# Search over biaxial strain in the (100) plane for a target density in Cd4TeSeS2 (Amm2)

For Cd4TeSeS2 (Amm2), the biaxial strain in the (100) plane is adjusted until the density comes to 5.436 g/cm³, within 0.009 g/cm³. The density is calculated with LDA in CP2K. Runs are available only at -1.6, -0.8, 0, +0.8 and +1.6 %.

Run one is at -1.6 % and gives 5.565 g/cm³.

The last result was too high. The next setting was chosen on the side indicated by a known effect. That effect is that stretching a crystal usually lowers its density. With -0.8 %, the value is 5.521 g/cm³.

A straight line through the last two runs reaches the target at about +0.75 %. The nearest available setting is +0.8 %. It gives 5.432 g/cm³.

This value lies close enough to the target of 5.436 g/cm³. The search is complete.